# Tuning the heat capacity at 300 K of PdO (P4_2/mmc) by pressure

The aim is to find the pressure at which the heat capacity at 300 K of PdO (P4_2/mmc) reaches 18.9 J/(K·mol of atoms), within 0.1 J/(K·mol of atoms). This is determined with PBEsol calculations in VASP 6.6.1. Runs are available at 0, 5, 10 and 15 GPa and at no intermediate or further settings.

The run at 10 GPa is the first and gives 18.6 J/(K·mol of atoms). Too low a value was obtained. With only one run the direction is unknown, so a second one is done at 15 GPa. It gives 18.3 J/(K·mol of atoms). Drawing a straight line through the last two points puts the target near 5.0 GPa. The run at 5 GPa, the nearest available setting, gives 18.9 J/(K·mol of atoms). Since this is close enough to 18.9 J/(K·mol of atoms), the search is complete.

For reference, the runs described above are collected in the table below in the order in which they were made.

| pressure (GPa) | isobaric heat capacity at 300 K (J/(K·mol of atoms)) |
|---|---|
| 10 | 18.6 |
| 15 | 18.3 |
| 5 | 18.9 |